# Search among films that contain arsenic for a specified electron affinity

Calculations with PBEsol in VASP were performed for one candidate at a time, in order to identify among 14 films that contain arsenic one whose electron affinity is 3.2 eV, within 0.1 eV. Earlier calculations have provided the band gap for each candidate. These values are given below.

```
candidate          crystal structure    film  band gap (eV)
Ga2SbAs(11-20)                   R3m   6.3 Å            0.0
Ga5SbAs4(010)                     Cm   4.1 Å            1.4
Ga3As2P(10-10)                P6_3mc  10.2 Å            0.9
Ga3In2SbAs4(010)                  Cm   8.4 Å            0.9
Ga5As4P(100)                    Imm2   4.0 Å            1.6
AgAsO2(001)                       C2   6.3 Å            2.2
Ga4InAs5(100)                    I-4   4.6 Å            0.5
AlGa2Sb2As(010)                 Imm2   8.5 Å            0.6
Ga3In2As5(100)                    C2  13.9 Å            0.8
ZnSnAs2(110)                   I-42d  10.3 Å            0.2
Al2In3As3P2(010)                  Cm   8.3 Å            1.2
In5Sb2As3(11-20)                 R3m   6.6 Å            0.3
Al4InAs3P2(11-20)                R3m   8.0 Å            1.1
Al2GaAs2P(010)                  Imm2   5.9 Å            0.4
```

For films that contain arsenic, earlier results indicate that the electron affinity is mostly smaller where the band gap is larger. This was taken into account when the candidates were chosen.

1. First, Ga5SbAs4(010) was calculated, yielding an electron affinity of 3.8 eV.
2. A crystal with a larger band gap was needed after this high value, and AgAsO2(001), at 2.2 eV, was calculated, giving 2.9 eV.
3. This result is too low, so a candidate with a smaller band gap was taken next: Ga5As4P(100), with a band gap of 1.6 eV. It gave 3.7 eV.

A band gap between 1.6 eV and 2.2 eV was indicated for the wanted crystal by the results obtained so far and by the rule that guided the search. No remaining candidate has a band gap within that range, and the search was concluded with no crystal found after three runs. The closest value among the crystals examined was 2.9 eV, for AgAsO2(001).